**Looking through crystals of space group P-4m2 that contain antimony for a target entropy at 298 K**

Here is how I searched the 10 crystals of space group P-4m2 that contain antimony for one with an entropy at 298 K of 37 J/(K·mol of atoms), to within 1 J/(K·mol of atoms). Each entropy at 298 K was calculated separately with PBEsol in VASP.

For each candidate, the volume per atom is known from earlier calculations. Here they are:

| candidate | volume per atom (Å³) |
|---|---|
| YScPt2Sb2 | 22.093 |
| GaInSb2 | 31.556 |
| NbVFe2Sb2 | 16.363 |
| Sc2NiPdSb2 | 19.583 |
| B2SbP | 14.487 |
| In2SbP | 29.791 |
| Mg2Ag2BiSb | 23.411 |
| GaAlSb2 | 28.952 |
| Al2SbP | 24.557 |
| Ga2SbP | 24.054 |

Since earlier results for crystals of space group P-4m2 that contain antimony show that a larger volume per atom mostly comes with a higher entropy at 298 K, I let this guide the choice.

1. For In2SbP, the first one I calculated, the result was 39 J/(K·mol of atoms).
2. This was too high, which called for a smaller volume per atom. I chose GaAlSb2 at 28.952 Å³, and the result was 36 J/(K·mol of atoms).

This is therefore the crystal the search was meant to find, reached after two runs.